Question: which of 14 chlorine-doped crystals has a substitution energy of 3.4 eV, within 0.2 eV? The substitution energy is calculated one candidate at a time with PET-MAD-S 1.6 in UPET 0.3.1.

Each candidate's change in volume per atom is already known from earlier calculations, as listed below.

```
candidate    crystal structure                                                                defect  change in volume (%)
Zr2SnC                P6_3/mmc                                            Cl-doped, cell of 32 atoms                 1.634
BAs                zinc blende                                            Cl-doped, cell of 54 atoms                 0.860
ZrSiS                   P4/nmm                                            Cl-doped, cell of 24 atoms                 0.580
La2SeS                  P4/mmm                                            Cl-doped, cell of 32 atoms                 0.362
PbSe                 rock salt                                            Cl-doped, cell of 32 atoms                 0.338
Cu3AsSe4                 I-42m                                            Cl-doped, cell of 32 atoms                 0.184
In2TeC                     R3m                                            Cl-doped, cell of 28 atoms                −0.966
ZnSe                      Imm2  Cl-doped, −0.75% biaxial strain in the (110) plane, cell of 32 atoms                 0.183
W2MoN3                     R32                                            Cl-doped, cell of 24 atoms                 5.527
Zn3CdTe2SeS                 Cm                                            Cl-doped, cell of 32 atoms                 1.810
WMoN2                     P3m1                                            Cl-doped, cell of 32 atoms                 3.410
WN                     WC type                                            Cl-doped, cell of 36 atoms                 3.629
Ga7Te10                    R32                                            Cl-doped, cell of 34 atoms                 0.806
Zn3Hg3Se2S4               P3m1                                            Cl-doped, cell of 36 atoms                 0.579
```

In earlier results for chlorine-doped crystals, change in volume per atom and substitution energy mostly rise together: a larger change in volume per atom goes with a higher substitution energy. The next candidate is chosen on that basis.

The search starts at Cl-doped Zn3CdTe2SeS, which gives a substitution energy of 0.4 eV. Too low, so a crystal with a larger change in volume per atom is next: Cl-doped WN (change in volume per atom 3.629 %). It gives 5.0 eV. From the last two results on a straight line, the target lies at about 2.996 % in change in volume per atom. The run on Cl-doped WMoN2 (3.410 %) gives 3.3 eV. This crystal meets the target within the tolerance. The search stops here.